Which of 10 crystals that contain indium has a maximum zone-centre phonon frequency without LO shift of 199.7 cm⁻¹, within 20.0 cm⁻¹? Runs with PET-OMAD-S in UPET test one candidate at a time.

Earlier calculations give the bulk modulus of each candidate. The table lists them.

| candidate | structure | bulk modulus (GPa) |
|---|---|---|
| Al3In3PN5 | P3m1 | 133 |
| Ga2In3As4P | Imm2 | 59 |
| GaInSbAs | Pmm2 | 50 |
| In4SbAs2P | I-42m | 54 |
| AlIn2As2N | I-4m2 | 77 |
| InPO4 | I4_1/amd | 149 |
| NaInSe2 | R-3m | 41 |
| Sc3In2N5 | I4/mmm | 187 |
| AlGaIn2As4 | P-42m | 59 |
| YSc2InN4 | R-3m | 177 |

Earlier results for crystals that contain indium show a trend. Those with a higher bulk modulus mostly have a higher maximum zone-centre phonon frequency without LO shift. This guides the choice of candidates.

Run 1 is for AlGaIn2As4. It gives 326.1 cm⁻¹. Above the target. Next candidate: NaInSe2, with a lower bulk modulus of 41 GPa. Result: 198.9 cm⁻¹. This crystal meets the target. The search is complete.